### Selecting from films with (110) faces that contain oxygen by ionisation energy

The aim is to find which of 12 films with (110) faces that contain oxygen has an ionisation energy of 6.98 eV, within 0.10 eV. The ionisation energy is calculated for one candidate at a time with PBE in GPAW. The following values of the band gap come from earlier calculations on the candidates.

```
candidate,crystal structure,film,band gap (eV)
Ba2ZnMoO6(110),Fm-3m,11.6 Å,1.9
Sc2Si2O7(110),C2/m,5.1 Å,3.6
NaAgO(110),half-Heusler,4.0 Å,0.7
CaV2O6(110),C2/m,3.5 Å,2.6
MgZn2O3(110),Cmc2_1,9.7 Å,1.8
ScAsO4(110),I4_1/amd,9.7 Å,3.2
CdO(110),zinc blende,9.1 Å,0.5
BiVO4(110),I4_1/amd,5.2 Å,3.2
Mg2SO(110),P4/mmm,4.9 Å,3.0
SnPbO2(110),Imma,7.9 Å,1.4
Ge6P2N4O3(110),–,"9 Å, P at the surface",0.5
CdPdO2(110),Pmna,7.0 Å,0.4
```

The choice is guided by earlier results for films with (110) faces that contain oxygen: a higher ionisation energy is mostly found where the band gap is larger.

The search starts with NaAgO(110), which gives 4.80 eV. The value falls short of the target, so the search moves to a larger band gap. Mg2SO(110), at 3.0 eV, gives 5.96 eV. The result is too low, so the next candidate has a larger band gap: Sc2Si2O7(110), at 3.6 eV. It gives 6.90 eV. This crystal meets the target, which ends the search.